# Selecting one of the crystals of two elements by Debye temperature

Among 13 crystals of two elements, I searched for one with a Debye temperature within 7.0 K of 348.4 K, calculating the candidates one at a time with rVV10 in the unnamed code.

For each candidate, the volume per atom is already known from earlier calculations. I collect these values in the following table.

| candidate | volume per atom (Å³) |
|---|---|
| TeSe (C2) | 30.980 |
| ZrTe2 (Pa-3) | 31.256 |
| CdTe (rock salt) | 29.236 |
| MnAu (CsCl type) | 16.846 |
| GeSe (NiAs type) | 24.165 |
| TeSe5 (C2) | 28.202 |
| VTe2 (Pa-3) | 26.388 |
| MoTe2 (Pa-3) | 26.666 |
| ZrSe2 (Pca2_1) | 24.030 |
| GeSe (rock salt) | 23.604 |
| ThN (rock salt) | 17.744 |
| PdSe2 (Pa-3) | 21.192 |
| Nb2O5 (C2/m) | 14.412 |

I relied on a trend seen in earlier results for crystals of two elements: where the volume per atom is larger, the Debye temperature mostly falls. A first run for Nb2O5 gives 469.5 K. The result lies above the target, so the next candidate was PdSe2, with a larger volume per atom of 21.192 Å³. Its result is 191.0 K. A straight line through the last two results puts the target at a volume per atom of about 17.360 Å³. Of the remaining candidates, ThN comes nearest, at 17.744 Å³. It gives 350.6 K. This crystal meets the target of 348.4 K, and I ended the search here.